**Search over strain along [001] under uniaxial stress for the effective hole mass of Na2MoO4 (spinel)**

Sought: the strain along [001] under uniaxial stress that gives Na2MoO4 (spinel) an effective hole mass of 6.3 mₑ ± 0.1 mₑ. Method: rev-vdW-DF2. Program: CP2K. The calculations used structures previously relaxed with r2SCAN. Calculations are available only at -1, -0.5, 0, +0.5 and +1 %.

The first run, at 0 %, gives 6.0 mₑ. Below target, direction unknown. A second run at -1 % gives 6.8 mₑ. A straight line through the last two results puts the target near -0.37 %. At -0.5 %, the nearest setting available, the value is 6.3 mₑ. This is within the tolerance of the target, and the search ends.